### Search over biaxial strain in the (0001) plane for a target volume per atom in GaAlN2 (P3m1)

The target is a volume per atom of 10.60 Å³ for GaAlN2 (P3m1), with a tolerance of 0.03 Å³. We vary the biaxial strain in the (0001) plane and compute each setting with PET-OMAD-S in UPET. Runs are possible only at -2, -1, 0, +1 and +2 %, and the search therefore stays within this set.

We start at 0 % and obtain 10.93 Å³. So far the value is too high. We know that stretching a crystal usually gives it more volume. The next run therefore uses -2 % and returns 10.61 Å³. That meets the tolerance, so no further run is needed.